Here we search for an elastic constant C11 of 190.95 GPa, within 10.00 GPa, among 13 crystals that contain hafnium. Candidates are calculated one at a time with PET-OMat-S in UPET. For each candidate, the formation energy is known from earlier calculations, as shown in the table.

```json
[
  {"candidate": "ZrHfInC (P-6m2)", "formation energy (eV/atom)": -0.7442},
  {"candidate": "Zr3HfCN3 (R3m)", "formation energy (eV/atom)": -1.6219},
  {"candidate": "Hf6Sn2B (P-62m)", "formation energy (eV/atom)": -0.3652},
  {"candidate": "HfCrN2 (P-6)", "formation energy (eV/atom)": -0.9215},
  {"candidate": "Zr2HfTaNb2N6 (P3m1)", "formation energy (eV/atom)": -1.3839},
  {"candidate": "Hf2Ti2N3 (R3m)", "formation energy (eV/atom)": -1.4813},
  {"candidate": "ZrHfNi2Sn2 (R3m)", "formation energy (eV/atom)": -0.6586},
  {"candidate": "Hf6AlBSb (P-6)", "formation energy (eV/atom)": -0.3967},
  {"candidate": "Hf2VN3 (I4/mmm)", "formation energy (eV/atom)": -1.5505},
  {"candidate": "Zr7HfN8 (I4/mmm)", "formation energy (eV/atom)": -1.8155},
  {"candidate": "HfTiCoSi2 (I-4m2)", "formation energy (eV/atom)": -0.5938},
  {"candidate": "HfTa3Al2C2 (P3m1)", "formation energy (eV/atom)": -0.6040},
  {"candidate": "ZrHfNbN3 (I4mm)", "formation energy (eV/atom)": -1.5487}
]
```

We pick candidates with one trend in mind. In earlier results for crystals that contain hafnium, a higher formation energy mostly came with a lower elastic constant C11.

For Zr2HfTaNb2N6, our first candidate, the calculation gives 397.44 GPa. Too high. Next is Hf6AlBSb, whose formation energy is higher, at −0.3967 eV/atom. Its result is 213.59 GPa. Since we are above the target, we move to a higher formation energy and try Hf6Sn2B, with a formation energy of −0.3652 eV/atom. This gives 193.61 GPa. That meets the target of 190.95 GPa within the tolerance, so this is the crystal we wanted.